**Determination of the biaxial strain in the (110) plane that yields a prescribed strain normal to the plane in Ba2ZrRuO6 (P4/mmm)**

A sequence of runs with PET-OMat-S in UPET is carried out to identify the biaxial strain in the (110) plane at which the strain normal to the plane of Ba2ZrRuO6 (P4/mmm) equals 0.609 % within 0.100 %. The settings considered here are restricted to -1.5, -0.75, +0.75 and +1.5 %.

The first run, at +0.75 %, yields -0.538 %. It is known that a crystal that is stretched in a plane usually gets thinner across it. With the current value too low, the calculation was therefore repeated at -1.5 %, which yielded 1.139 %. A linear estimate from the last two runs places the target near -0.79 %. The closest setting available is -0.75 %, and it yields 0.558 %. With this value, the target of 0.609 % is met within the tolerance, so the search was ended after three runs.